BaZrO3 (cubic perovskite): setting the minimum direct gap by shear strain between [110] and [001]

For BaZrO3 (cubic perovskite), the shear strain between [110] and [001] is varied until the minimum direct gap reaches 4.74 eV, within 0.01 eV. Each value comes from HSE06 in Quantum ESPRESSO. Structures come from an earlier relaxation with r2SCAN. The calculations can be run at 0, +1.5, +3 and +4.5 % and at no other settings.

A first run at +4.5 % yields 4.65 eV. +1.5 % is tried next and gives 4.84 eV. It was the only direction left, because the first run used an extreme setting and its value was too low. The last two runs, joined by a straight line, point to about +3.1 %. The closest setting we can use is +3 %, giving 4.74 eV. With this result inside the tolerance, the search is complete.